**The Fermi velocity of TiSe2 (CdI2 type) as a function of pressure**

At what pressure would the Fermi velocity of TiSe2 (CdI2 type) reach 4.2 ×10⁵ m/s, within 0.1 ×10⁵ m/s? Calculations with r2SCAN+D3(BJ) in VASP were used to find out. Only a fixed set of settings was available for the simulations: 0, 1.5, 3 and 6 GPa.

The initial run was made at 0 GPa and gave 3.2 ×10⁵ m/s. An extreme setting opened the search and produced a value below the target. The next step therefore went the only way left, to 1.5 GPa, where the result was 3.5 ×10⁵ m/s. Fitting a straight line to the last two runs gave an estimate of about 5.0 GPa. The closest available setting was 6 GPa, and it yielded 4.1 ×10⁵ m/s. This result fell within the tolerance, so no further runs were needed. In all, the search took three runs.